For Si7Sn3 (R3m), the biaxial strain in the (0001) plane is sought at which the density equals 3.78 g/cm³, with a tolerance of 0.01 g/cm³. The values are obtained from calculations with GFN1-xTB in tblite. For this purpose, computations are limited to the values -2.4, -1.6, -0.8 and 0 %.

A first calculation is carried out at -2.4 % and returns 3.83 g/cm³. The result so far is too high. The relation that stretching a crystal usually lowers its density determines the side on which the search continues, and the calculation at -1.6 % yields 3.79 g/cm³. The target is thereby reached within the tolerance, and the search closes after two runs.